The question for CdO (rock salt) is at which volume per atom its pressure reaches -0.5 GPa, within 0.2 GPa. We answer it with PBEsol calculations in the unnamed code. The available settings are 12.886, 12.901, 12.978, 13.441, 14.31 and 16.448 Å³, and any answer must come from this list.

Our first calculation was done at 12.978 Å³. It gives -0.8 GPa.

Our current value was too low. Physics helps here: a smaller volume means a higher pressure. That fixes the side of the next setting, 12.886 Å³, and the run there gave 0.2 GPa.

We now know the target falls between 12.886 Å³ and 12.978 Å³. The run at 12.901 Å³, inside that range, gives 0.0 GPa.

No available setting meets the tolerance. The neighbours 12.901 Å³ and 12.978 Å³ bracket the target of -0.5 GPa, yet both miss it. Of the two, 12.978 Å³ comes closest with -0.8 GPa, and interpolating linearly between them puts the target near 12.949 Å³.